### Search for the biaxial strain in the (010) plane that yields a specified mean nearest-neighbour distance in VMo3Te6S2 (Pmm2)

Calculations with LDA, performed in CP2K, are used to find the biaxial strain in the (010) plane that brings the mean nearest-neighbour distance of VMo3Te6S2 (Pmm2) to 2.590 Å within 0.001 Å. Runs can be carried out at -3, -1.5, 0, +1.5 and +3 % and at no other settings.

Starting at -3 %, the calculation yields 2.561 Å. The last value was found to be too low. This points to the side of 0 %, because stretching a crystal usually moves its atoms apart, and a value of 2.572 Å was obtained with that setting. The previous step went in the right direction but not far enough. The next calculation is therefore performed further on, at +1.5 %, and gives 2.581 Å. A straight line through the last two results reaches the target at about +3.0 %. The nearest available setting, +3 %, gives 2.590 Å. This is within the tolerance of the target, 2.590 Å, and the search was ended after four runs.